The task is to find, among 14 crystals that contain beryllium, a crystal with a minimum direct gap of 4.38 eV, within 0.20 eV. Each candidate is calculated in turn with PBEsol in Quantum ESPRESSO.

Earlier work has given us the volume per atom for all candidates, shown in the following table.

```
candidate      structure  volume per atom (Å³)
KBeSb             P6_3mc                  29.7
CrBeN2          P6_3/mmc                   7.0
BeTe            wurtzite                  22.0
Be2CdN2            P-3m1                   8.9
BeO          zinc blende                   6.9
Zn3BeCd3Se7          R3m                  23.9
BeS             P4_2/mnm                  14.8
Be4TeO7            F-43m                   9.2
ZnBe3O4            I-42m                   7.9
Be3CdTe2S2          Cmm2                  20.5
RbBe2BO3F2           R32                  12.6
BeCd3Se2S2          P3m1                  23.6
Zn3BeSe4            P3m1                  21.0
BeSe         zinc blende                  16.9
```

For crystals that contain beryllium, earlier results suggest a simple guide: a larger volume per atom usually comes with a smaller minimum direct gap.

The first candidate is BeCd3Se2S2, with a minimum direct gap of 0.82 eV. Too low. We move to RbBe2BO3F2, whose volume per atom is smaller at 12.6 Å³, and get 6.10 eV. A linear estimate from the last two results points to a volume per atom near 16.2 Å³. Among those left, BeSe is closest with 16.9 Å³, and its result is 4.29 eV. That lies close enough to 4.38 eV, so this is the crystal the search was meant to find.